Which biaxial strain in the (010) plane gives Na2CO3 (C2/m) the wanted minimum direct gap

The goal is the biaxial strain in the (010) plane that brings the minimum direct gap of Na2CO3 (C2/m) to 6.00 eV, with a tolerance of 0.01 eV. The runs use HSE06@PBE in GPAW. Before these calculations, we relax all crystal structures with r2SCAN. The available runs cover -1, 0, +1 and +2 % and no other settings.

The search begins at 0 %, with a result of 6.11 eV.

This is too high, and one run does not show which way to move, so the second run goes to -1 %. It gives 6.20 eV.

A linear estimate from the last two runs puts the target near +1.2 %. We run at +1 %, the closest available setting, and obtain 6.00 eV.

With 6.00 eV at +1 %, the result falls within tolerance, and the search stops after three runs.